Using PBE+D3(BJ) in SIESTA, we search for the pressure that gives MgH2O2 (P-3m1) a lattice parameter a of 3.13 Å, within 0.01 Å. The settings available for the runs were 0, 1.5, 3 and 6 GPa, and no others.

The first run, at 6 GPa, gives 3.10 Å.
The value so far is too low. Since pressure usually shortens the lattice parameters, the next setting should lie on the side that corrects this, so we try 3 GPa, which gives 3.13 Å.
The result is within the tolerance, so the search is complete after two runs in total.